Here we look for a crystal with an electron affinity of 2.74 eV, within 0.04 eV, among 9 films with (11-20) faces. One candidate at a time is calculated with HSE06@PBE using GPAW 26.7.0. One detail to keep in mind is that the crystal structures were relaxed with PBEsol before these calculations were made.

Here is the band gap of every candidate, taken from earlier calculations:

```
candidate         crystal structure   film  band gap (eV)
B2CS(11-20)                     R3m  8.7 Å            1.4
Al2SbP(11-20)                  P3m1  4.1 Å            2.3
GaInP2(11-20)                  P3m1  4.0 Å            2.6
Cs2SnF6(11-20)                P-3m1  6.3 Å            7.7
Li2TaNbO6(11-20)                R-3  5.2 Å            5.3
Zn2TeS(11-20)                  P3m1  6.1 Å            3.0
MgCdSeS(11-20)                 P3m1  4.2 Å            3.7
LiAgF2(11-20)              P6_3/mmc  7.3 Å            3.6
ZnSiN2(11-20)                  P3m1  9.1 Å            2.5
```

Here a trend helps: among films with (11-20) faces, a larger band gap mostly goes with a smaller electron affinity, according to earlier results. This guides which candidate to try next.

As a first try, Cs2SnF6(11-20) gives 1.83 eV. This is too low, so a crystal with a smaller band gap is taken next: Li2TaNbO6(11-20), with 5.3 eV. It gives 2.75 eV. Here we have found the crystal we wanted, after two runs.